The task is to find the thickness of a film with (11-20) faces at which TaN (WC type) has a mean nearest-neighbour distance of 2.1137 Å, allowing a deviation of 0.0030 Å. To do so, we perform calculations with PET-OMat-S in UPET. In the present case, a calculation can be run at 5.9, 7.3, 8.8 and 10.2 Å only.

Our starting point is 7.3 Å, which gives 2.1430 Å. This is too high. Since a single run does not tell us in which direction to go, we make a second run at 5.9 Å, which gives 2.1125 Å. This is within the tolerance of the target, so the search ends here after two runs.